Using UPET at the PET-OMat-S level, we search for the strain along [110] under uniaxial stress that brings the transverse strain of Nb3Pt (Pm-3n) to -0.642 % within 0.070 %. Within this study, simulations are restricted to -2, -1, +1 and +2 %.

Initially, at +1 %, the value is -0.316 %. Physical reasoning sets the next step: a crystal that is stretched in one direction usually shrinks across it. As the value is too high, the search continues at +2 % and obtains -0.625 %. This meets the target: at +2 %, the value is -0.625 %, after two runs.